## Bulk modulus as a selection criterion for crystals of space group P1

A crystal is sought among 11 crystals of space group P1 whose bulk modulus lies within 5.0 GPa of 48.2 GPa. The candidates are calculated in turn with SevenNet-0, run in SevenNet.

For each candidate, the table lists the formation energy obtained in earlier calculations.

```
candidate	formation energy (eV/atom)
Ga5InAs5P	-0.3276
SrCa3In2Pd4	-0.7048
AlGa3Te2Se2S2	-0.6394
YInSiGeO7	-2.4598
TiSiGe2N4O2	-1.1681
Mg4Si2GeSnN8	-0.8424
Ga3In3As5P	-0.2789
Al3In5O12	-2.0527
Si2GeSn3S12	-0.3734
Mg4SiGeSn2N8	-0.6509
Li3AlGa2SO5	-1.9486
```

For crystals of space group P1, earlier results suggest that a higher formation energy usually comes with a lower bulk modulus, so the choice follows that trend.

First, Ga5InAs5P is calculated, with a bulk modulus of 58.2 GPa. This is too high, so a crystal with a higher formation energy is taken next: Ga3In3As5P, with −0.2789 eV/atom. It gives 51.4 GPa. This crystal is the one sought, and the search ends.